For a set of 12 crystals of two elements, a candidate with an elastic constant C11 of 72.79 GPa, within 9.00 GPa, was sought. The calculations were performed with UPET and PET-MAD-S 1.6, one candidate at a time. Earlier calculations provide the mean nearest-neighbour distance for every candidate. These values are given below.

| candidate | structure | mean nearest-neighbour distance (Å) |
|---|---|---|
| SiC7 | P-43m | 1.632 |
| GeC | rock salt | 2.168 |
| SnS2 | Fd-3m | 2.579 |
| Pt3Sn | Cu3Au type | 2.841 |
| Ge3C | P3m1 | 2.124 |
| CdS | zinc blende | 2.545 |
| V4N | Pm-3m | 2.117 |
| CoSi2 | fluorite | 2.299 |
| Si3Sb4 | I-43d | 2.622 |
| BaO | rock salt | 2.770 |
| MgIn | R-3m | 3.059 |
| V4P | Pm-3m | 2.318 |

Candidates were selected with the help of earlier results for crystals of two elements, which show that a larger mean nearest-neighbour distance mostly coincides with a lower elastic constant C11.

1. The search was started with CoSi2, giving 219.75 GPa.
2. Since the value exceeded the target, SnS2, with a larger mean nearest-neighbour distance of 2.579 Å, was calculated next, yielding 72.45 GPa.

After two runs, SnS2 was identified as meeting the target of 72.79 GPa, with 72.45 GPa.